An elastic constant C13 of 187.71 GPa, within 6.00 GPa, is the target. The 9 candidates are crystals of space group P4/mmm that contain tungsten, and each is calculated individually with PBEsol in VASP 6.6.1.

Earlier calculations give the formation energy of every candidate. These values are collected in the table below.

\begin{tabular}{lr}
\hline
candidate & formation energy (eV/atom) \\
\hline
TiAl6W & -0.285 \\
CuPt2W & -0.281 \\
Rh2WMo & -0.196 \\
TaWSi2Ge2 & -0.310 \\
ZrAl6W & -0.308 \\
VWSi4 & -0.498 \\
Ti3Al2W & -0.310 \\
AgIr2W & -0.001 \\
W3MoO12 & -2.128 \\
\hline
\end{tabular}

Earlier results for crystals of space group P4/mmm that contain tungsten point to a relation between formation energy and elastic constant C13. A higher formation energy mostly comes with a higher elastic constant C13. The search is guided by this relation. Ti3Al2W is calculated first. The result is 103.25 GPa. Being below the target, this calls for a candidate with a higher formation energy. AgIr2W, at -0.001 eV/atom, gives 189.26 GPa. This value is within the tolerance. The search thus ends after two runs with this crystal.